**A crystal with a set mean nearest-neighbour distance, sought among crystals of space group Cm**

Among 15 crystals of space group Cm, one with a mean nearest-neighbour distance of 1.58 Å, within 0.03 Å, is to be found. Candidates are calculated one at a time with GFN1-xTB in tblite.

The mean atomic mass of each candidate is already known and is listed below.

```
candidate    mean atomic mass (u)
GaAlAs2                     61.64
Pt3TeSe4S                  117.86
InB5As3N3                   36.30
Al4GaAs5                    55.23
ScB7N8                      14.54
InB7As3P5                   35.63
WMo2S6                      63.12
W3MoS8                      75.33
AlB3PN3                     16.55
Ga8SbAsP6                   58.77
Ga5SbAs3P                   72.61
SiGeC                       37.58
Al5GaAs3P2N                 42.11
Al2GaBAs4                   54.27
Ga3InAs2P2                  66.97
```

Previous results for crystals of space group Cm indicate that a higher mean atomic mass mostly comes with a larger mean nearest-neighbour distance. Candidates were chosen with this in mind.

The search starts with InB7As3P5, for which a mean nearest-neighbour distance of 2.03 Å is obtained.

Too high. Next comes ScB7N8, whose mean atomic mass is lower (14.54 u). Result: 1.47 Å.

A straight line through the last two points meets the target at a mean atomic mass of about 18.68 u. AlB3PN3 is taken as nearest, at 16.55 u, and gives 1.58 Å.

This crystal matches the target, so the search is stopped. Total: three runs.